Finding the pressure that gives Al2Co (Cmmm) a chosen lattice parameter b

We want to find the pressure at which the lattice parameter b of Al2Co (Cmmm) comes to 11.98 Å, to within 0.02 Å, and use LDA calculations in VASP 6.6.1 for this purpose. It is worth keeping in mind that the runs are limited to a fixed set of settings, namely 0, 5, 10 and 15 GPa.

The search begins at 0 GPa, where the value is 12.21 Å. Our current result is too high. We know from physics that pressure usually shortens the lattice parameters. This points to 5 GPa as the next setting, and the calculation gives 12.09 Å. Drawing a straight line through the last two results, we expect the target near 9.6 GPa. We run the closest available setting, 10 GPa, and obtain 11.98 Å. The result therefore meets the target of 11.98 Å within the tolerance, and we end the search.